This entry looks for the pressure at which La2AlRuO6 (P4/mmm) has a mean nearest-neighbour distance of 2.0581 Å, within 0.0020 Å. The runs use PET-OMAD-S in UPET. The choice of setting is limited to 0, 3, 6 and 12 GPa.

The first calculation is done at 0 GPa. It gives 2.0734 Å.

A value that is too high calls for a change of setting. It is known that pressure usually brings the atoms closer together. This points to 6 GPa. With 6 GPa, the value is 2.0522 Å.

The next setting comes from a straight line through the last two runs, which gives about 4.3 GPa. The nearest available choice is 3 GPa. The run there gives 2.0620 Å.

3 GPa and 6 GPa are neighbouring settings. The target of 2.0581 Å lies between their results. Neither result is within the tolerance. The closer one is 3 GPa, with 2.0620 Å. A straight line between the two results reaches 2.0581 Å at about 4.2 GPa.

The complete set of runs is tabulated here in sequence.

\begin{tabular}{lr}
\hline
pressure (GPa) & mean nearest-neighbour distance (Å) \\
\hline
0 & 2.0734 \\
6 & 2.0522 \\
3 & 2.0620 \\
\hline
\end{tabular}